Among 16 crystals of space group Cm, one with a volume per atom of 14.0 Å³, within 0.7 Å³, is to be found. Candidates are calculated one by one with PBE+D4 in CP2K 2026.2.

For each candidate, the mean atomic mass is known in advance. It is listed here.

```
candidate     mean atomic mass (u)
Ga3Tl3TeSe5                 112.06
Ga5In2Sb5P2                  89.21
Al3Ga3PN5                    32.59
AlB2SbN2                     33.06
ZnCd3Te2SeS                  96.11
Al3Ga3AsN5                   36.26
Zn3CdHgTe5                  114.71
BiSb3TeSe2S3                 95.60
LuGaO3                       58.54
Al5In2Sb5P2                  73.95
In2TeSe                     109.05
In2B5Sb5P2                   68.17
AlGa3Bi2As2                 100.49
Al3Ga4Sb3N4                  55.80
Ga5In2Sb5N2                  86.79
Bi2Sb2Te3Se3                128.12
```

For crystals of space group Cm, earlier results suggest that the volume per atom tends to be larger when the mean atomic mass is higher. We let this guide the search. We start with Ga3Tl3TeSe5. The calculation gives 28.5 Å³. This is too high, so we turn to a crystal with a lower mean atomic mass: LuGaO3, with 58.54 u. It gives 16.0 Å³. A straight line through the last two results puts the target at a mean atomic mass of about 49.98 u. Of the remaining crystals, Al3Ga4Sb3N4 comes nearest (55.80 u), and it gives 16.6 Å³. For Al3Ga4Sb3N4 the result moved the wrong way. The mean atomic mass is a useful guide but not a complete one, so we continue. Since the value is too high, we look for a lower mean atomic mass. AlB2SbN2, at 33.06 u, gives 14.3 Å³. The result fits the target of 14.0 Å³, so this is the crystal we wanted. In all, the search took four runs.